A series of GFN1-xTB calculations in tblite was undertaken to establish the biaxial strain in the (0001) plane at which the minimum direct gap of WSe2 (P6_3/mmc) lies within 0.020 eV of 1.641 eV. Calculations can be carried out only at the following settings: -1.2, 0, +1.2 and +2.4 %.

The initial run was made at 0 % and produced 1.971 eV. This value is too high, and a single run does not show in which direction to proceed. A second run was therefore made at +2.4 %, giving 1.639 eV.

The search is therefore complete, having required two runs in total. An interpolation between the runs indicates that a value of exactly 1.641 eV corresponds to roughly +2.39 %.